# Locating a desired ionisation energy among films with (010) faces

I searched 15 films with (010) faces for an ionisation energy of 5.25 eV within 0.10 eV. The ionisation energy of each candidate was computed individually with SCAN in VASP 6.6.1. I took the structures from an earlier relaxation with PBE. Earlier calculations give the band gap for every candidate, as shown below.

| candidate | crystal structure | film | band gap (eV) |
|---|---|---|---|
| SiGe2C3(010) | Cm | 6.4 Å | 0.367 |
| NbVO5(010) | Cm | 7.5 Å | 2.285 |
| AlGa2SbPN(010) | – | 7 Å, Sb at the surface | 1.689 |
| Zn2Cd3TeSe4(010) | Cm | 8.6 Å | 1.790 |
| YSc3Ga2In3N9(010) | – | 7 Å, Ga at the surface | 0.619 |
| GeSnN2(010) | Ima2 | 11.7 Å | 0.787 |
| Sc3InN4(010) | P2_1/m | 6.5 Å | 1.109 |
| YScInN3(010) | – | 7 Å, Y at the surface | 1.566 |
| NaAlO2(010) | Pna2_1 | 3.5 Å | 3.053 |
| MgMnS2(010) | Cm | 7.3 Å | 1.497 |
| Li2ScBiS4(010) | C2/m | 3.8 Å | 3.098 |
| Al2InAs3(010) | Imm2 | 6.2 Å | 0.408 |
| BeCd2Se2S(010) | Imm2 | 12.3 Å | 1.715 |
| Ga5Sb2As3(010) | Cm | 4.2 Å | 1.331 |
| GeSnO4(010) | Cmmm | 6.6 Å | 1.559 |

Earlier results show a tendency among films with (010) faces: a larger band gap mostly goes with a higher ionisation energy. This served as a guide for the choice. I began with GeSnN2(010), which gave 4.63 eV. This is too low, so I turned to a crystal with a larger band gap: Ga5Sb2As3(010), whose band gap is 1.331 eV. It gave 5.21 eV. That places the crystal within the tolerance, and the search among the candidates ended there.